The question here is which strain along [001] under uniaxial stress sets the mean nearest-neighbour distance of Ti2SiGe (Pmmm) to 2.6388 Å, within 0.0010 Å, and we answer it with PBEsol calculations in GPAW. The available settings are -3, -2, -1 and 0 %, and no others.

We start at 0 % and obtain 2.6136 Å. A first result below the target at the outermost setting leaves only one direction open. The search therefore turns to -1 % and finds 2.6215 Å.

A straight line through the last two runs reaches the target at about -3.2 %. The nearest available setting is -3 %, and it gives 2.6388 Å. With this value inside the tolerance, no further run is needed.